**Finding the pressure at which ZnTe (wurtzite) reaches a target lattice parameter a**

The aim of this numerical experiment is to find the pressure at which the lattice parameter a of ZnTe (wurtzite) reaches 4.1828 Å, within 0.0070 Å, using PBEsol calculations in VASP. The setup permits computations at 0, 2, 4 and 6 GPa, and no further settings are included in the series.

The first run, at 6 GPa, gives 4.1416 Å. As the current result is too low and pressure usually shortens the lattice parameters, the search continues on the side this indicates, with 2 GPa. That run gives 4.2275 Å. The linear estimate from the last two runs places the target at roughly 4.1 GPa, so the next run is made at 4 GPa, the nearest setting available. It gives 4.1816 Å. This lies within the tolerance around the target of 4.1828 Å, so the search ends here after three runs.